We want the biaxial strain in the (001) plane at which the mean nearest-neighbour distance of Fe4Co2NiPt (C2/m) comes to 2.4861 Å, give or take 0.0020 Å. Calculations with EAM in LAMMPS 22 Jul 2025 should tell us. We can run the calculations at -2, -1, 0, +1 and +2 % and at no other settings.

Our first run is at +1 %. It comes out at 2.5104 Å. So far the result is too high. We know that stretching a crystal usually moves its atoms apart, so that points to 0 % as the next setting. It gives 2.5022 Å. A linear estimate from the last two points puts the target near −2.0 %, so we run the closest setting, −2 %, and get 2.4655 Å. A straight line through the last two runs reaches the target at about −0.9 %. The nearest available setting is −1 %, which gives 2.4874 Å. The search ends here, since this is within the tolerance. Total: four runs.